The strain along [010] under uniaxial stress at which Ni4SiGe (Pmn2_1) reaches a target volume per atom

At which strain along [010] under uniaxial stress does the volume per atom of Ni4SiGe (Pmn2_1) come to 11.08 Å³? We accept results within 0.01 Å³. The calculations use PET-MAD-S 1.6 in UPET 0.3.1. Only the following settings are possible for the runs: -1, 0, +1 and +2 %.

At -1 %, the first run gives 11.03 Å³. The result was too low, so the setting had to change. From physics, stretching a crystal usually gives it more volume. This points to +1 %, which gave 11.13 Å³. A straight line through the last two runs reaches the target at about 0.0 %. The nearest setting we can use is 0 %. It gives 11.08 Å³. This is within the tolerance, and the search is finished.